Biaxial strain in the (100) plane needed for a given effective hole mass in HfSnO4 (Pmma)

Which biaxial strain in the (100) plane gives HfSnO4 (Pmma) an effective hole mass of 3.736 mₑ, to within 0.010 mₑ? PBEsol runs in SIESTA 5.4.2 settle this. Runs are possible only at the following settings: -4.5, -3, -1.5 and 0 %.

Starting at -4.5 %, the result is 3.594 mₑ.

An extreme setting was tried first, and its value is too low. The search therefore moves to the remaining side, starting with -1.5 %, which yields 3.735 mₑ.

The target 3.736 mₑ is met within the tolerance, and the search ends.